**Biaxial strain in the (0001) plane as a means of setting the strain normal to the plane of SiGe5 (P3m1)**

Using UPET 0.3.1 with PET-MAD-S 1.6, we determine the biaxial strain in the (0001) plane at which the strain normal to the plane of SiGe5 (P3m1) comes to 0.5 %, allowing a tolerance of 0.1 %. Runs are limited to -2, -1, +1 and +2 %, and no intermediate settings are available.

We begin at -2 %, which gives 1.1 %. So far the value is too high. It is known that a crystal that is stretched in a plane usually gets thinner across it. The search therefore moves to +1 %, which gives -0.5 %. The last two results define a straight line that meets the target at about -0.9 %. At -1 %, the nearest setting available, the value is 0.5 %. The result is within the tolerance of the target value, so no further runs are needed.